The task is to find, among 14 crystals of space group P-4m2 that contain carbon, a crystal whose formation energy is -0.43 eV/atom, to within 0.04 eV/atom. Each candidate is calculated in turn with PET-MAD-S 1.6 in UPET 0.3.1. We begin with what is already known. Earlier calculations provide the mean nearest-neighbour distance for every candidate, and these values are collected here.

| candidate | mean nearest-neighbour distance (Å) |
|---|---|
| WSiC2 | 1.9250 |
| TiVC2 | 1.9765 |
| ZrSiC2 | 1.9981 |
| GeSiC2 | 1.9172 |
| Ca3Zr3Sn2C2 | 2.5231 |
| TiSiC2 | 1.9364 |
| Ca3Hf3Pb2C2 | 2.5122 |
| Ge3C | 2.1589 |
| SnC3 | 1.7956 |
| TiSnC2 | 2.0939 |
| Sc2Cu3Ru3C2 | 2.1512 |
| Ba3Zr3Sn2C2 | 2.6424 |
| La3Sc3Hg2C2 | 2.5670 |
| HfSiC2 | 1.9841 |

Earlier results for crystals of space group P-4m2 that contain carbon show that those with a larger mean nearest-neighbour distance mostly have a lower formation energy, and this guides the choice of candidates.

We begin with TiSnC2. Its formation energy comes out as 0.23 eV/atom. This is too high, so a crystal with a larger mean nearest-neighbour distance comes next: Ca3Hf3Pb2C2, with 2.5122 Å. It gives -0.36 eV/atom. A linear estimate from the two most recent results suggests a mean nearest-neighbour distance of roughly 2.5618 Å. The closest candidate left is La3Sc3Hg2C2, at 2.5670 Å, which yields -0.42 eV/atom. Since the result lies within the tolerance of the target, this is the crystal we were searching for.